The aim is to find, among 8 crystals of space group Amm2 that contain germanium, one with a shear modulus of 47.9 GPa, give or take 1.0 GPa. Candidates are calculated one by one with PBEsol in VASP.

The table below shows each candidate's formation energy, as found in earlier calculations.

| candidate | formation energy (eV/atom) |
|---|---|
| Si5Ge3 | 0.01 |
| HfGeO4 | −2.51 |
| Si5GeSn2 | 0.09 |
| Si5Ge2Sn | 0.07 |
| TiTaGe2 | −0.36 |
| BaGeO3 | −2.19 |
| W2Si3Ge | −0.32 |
| La2SiGe | −0.82 |

Earlier results for crystals of space group Amm2 that contain germanium show that those with a higher formation energy mostly have a higher shear modulus, which helps guide the choice. For the first candidate, La2SiGe, the calculated shear modulus is 40.6 GPa. The result is below the target. Moving to a higher formation energy, we try TiTaGe2 (−0.36 eV/atom), which gives 48.2 GPa. That matches 47.9 GPa closely enough, so this crystal is the one.